For GaTe (single layer), the biaxial strain in its plane is sought at which the mean nearest-neighbour distance equals 2.5937 Å within 0.0040 Å. All runs use PBE+D4 in CP2K 2026.2. Calculations are available only at the following settings: 0, +1.5, +3 and +6 %.

At +6 %, the starting point, the result is 2.6075 Å. At this point the value is too high. From physics, stretching a crystal usually moves its atoms apart, so +3 % comes next, with a result of 2.5857 Å. The target of 2.5937 Å lies between the results for the neighbouring settings +3 % and +6 %, but neither result is within the tolerance. The closest is +3 %, with 2.5857 Å. A straight line between the two results reaches the target at about +4.1 %.